Calculations with PBEsol in VASP 6.6.1 determine at which strain along [0001] under uniaxial stress the volume per atom of GaInAsP (P3m1) reaches 23.87 Å³ within 0.02 Å³. Runs exist for -3, -2, -1 and 0 % and for no other setting.

A first run at -3 % gives 23.62 Å³.
Because stretching a crystal usually gives it more volume, a value that is too low calls for -1 %. This gives 23.88 Å³.
This meets the target within tolerance, which ends the search.